Which of 14 crystals that contain potassium has a minimum direct gap of 6.03 eV, within 0.20 eV? To find out, the minimum direct gap is calculated with HSE06@PBE in GPAW for one candidate at a time. The geometries entering these calculations come from an earlier relaxation with r2SCAN.

The mean atomic mass of each candidate is already known and is listed in the table below.

| candidate | mean atomic mass (u) |
|---|---|
| KLaZr2O6 (Amm2) | 45.64 |
| K6ZnTe4 (P6_3mc) | 73.67 |
| K2BaMgP2O8 (P-3m1) | 30.70 |
| K2P4S7 (C2/c) | 32.81 |
| KAsF6 (R-3) | 28.50 |
| K2AgSbBr6 (Fm-3m) | 78.72 |
| K2PtBr4 (P4/mmm) | 84.70 |
| K2CO3 (C2/c) | 23.03 |
| CsKLaAgCl6 (F-43m) | 63.15 |
| K2Sn2Se5 (C2/c) | 78.94 |
| KYSn2O6 (Fm-3m) | 46.14 |
| K2GeSnBr6 (Pm) | 74.90 |
| KBiF4 (R-3m) | 54.01 |
| K2TaNbO6 (Pmm2) | 44.80 |

We know from earlier results that, within crystals that contain potassium, a higher mean atomic mass usually comes with a smaller minimum direct gap, and we let this guide the choice. The search opens with CsKLaAgCl6, which gives 5.78 eV. To raise the value, the next candidate is KBiF4, with a lower mean atomic mass, namely 54.01 u. Its result is 6.16 eV. This crystal therefore meets the target of 6.03 eV within the tolerance, and the search ends after two runs.